The question was which biaxial strain in the (001) plane gave LaAlGe (I4_1md) a mean nearest-neighbour distance of 2.723 Å, within 0.001 Å. It was answered with calculations using PBEsol in the unnamed code. Calculations could be carried out only at 0, +1.2, +2.4 and +3.6 %.

A first calculation was made at 0 %. The result was 2.726 Å. A value that was too high came from the first run, which had used the setting at the end of the range. The search therefore continued with +1.2 % on the only side left, and this run gave 2.723 Å. The tolerance was met at this point, and the search ended.